We want to find the biaxial strain in the (0001) plane at which Ti5CN4 (R-3m) has a mean nearest-neighbour distance of 2.083 Å, give or take 0.001 Å. To get there we run GFN1-xTB calculations in tblite. The list of possible settings is short: -2, -1, 0, +1 and +2 %. Nothing outside that list can be run.

Starting at 0 %, we get 2.076 Å. Here the physics tells us where to go: stretching a crystal usually moves its atoms apart. Our value is too low, so we step to +2 % and get 2.091 Å.

From the last two runs, a linear estimate says about +0.9 %. We go to +1 %, as close as we can get, and the result is 2.084 Å. That is within the tolerance of the target, so the search ends here.